Using PBE+D3(BJ) in VASP, I searched for the pressure that brings the density of ReMoS4 (P-6m2) to 6.898 g/cm³, within 0.030 g/cm³. The settings are limited to 0, 2, 4 and 6 GPa, so any run has to use one of them.

The search began at 0 GPa, with a result of 6.681 g/cm³. The value so far is too low. Since pressure raises the density, I moved to 2 GPa, which gave 6.907 g/cm³. Since this lies within the tolerance, no further runs were needed. The search took two runs in total.